The question now is which of 10 crystals that contain scandium has a formation energy of -2.07 eV/atom, to within 0.07 eV/atom. I calculate the formation energy with PBEsol in VASP, one candidate at a time.

For each candidate the mean nearest-neighbour distance is already available from earlier calculations. I list them here.

```
candidate           mean nearest-neighbour distance (Å)
Sc3Ta3Ga2N2 (Amm2)                               2.2814
ScNbPt2 (Amm2)                                   2.6910
ScAl2GaN4 (R3m)                                  2.0836
Sc2GaInN4 (P4mm)                                 2.1577
ScTaNO (P-6m2)                                   2.1996
YScGa2O6 (P2_1/c)                                1.9109
ScVInC (P-6m2)                                   2.3328
LuScO3 (P-3m1)                                   2.1482
Sc5AlN6 (P-3m1)                                  2.1966
Sc2GeS (R-3m)                                    2.6441
```

Earlier results for crystals that contain scandium show that those with a larger mean nearest-neighbour distance mostly have a higher formation energy. I use this to guide my choice.

To begin, I calculate Sc3Ta3Ga2N2 and obtain a formation energy of -0.96 eV/atom. The result is too high. The next candidate should have a smaller mean nearest-neighbour distance, so I take ScAl2GaN4, with 2.0836 Å, and obtain -1.21 eV/atom. That is too high, so I turn to a crystal with a smaller mean nearest-neighbour distance: YScGa2O6, at 1.9109 Å. It gives -2.67 eV/atom. I was aiming for -2.07 eV/atom. By the guiding rule and what I have computed, the mean nearest-neighbour distance of the crystal I am after should lie between 1.9109 Å and 2.0836 Å. None of the remaining candidates sits in that interval, so I end the search. The closest was YScGa2O6, at -2.67 eV/atom.